# Tuning the volume per atom of RbIn6Ag4 (P-6m2) by varying the pressure

Using PET-OMat-S in UPET, we searched for the pressure at which RbIn6Ag4 (P-6m2) has a volume per atom of 24.891 Å³, within 0.200 Å³. Only 0, 2, 4 and 8 GPa are available as settings for the runs.

At 2 GPa, the result is 24.199 Å³.

The current result is too low. Because pressure lowers the volume per atom, the search moved to 0 GPa, which gave 25.302 Å³.

No available setting reaches 24.891 Å³ within the tolerance. The two neighbouring settings 0 GPa and 2 GPa give results on either side of it. Of these, 0 GPa is closer, with 25.302 Å³. Linear interpolation places the target at about 0.7 GPa.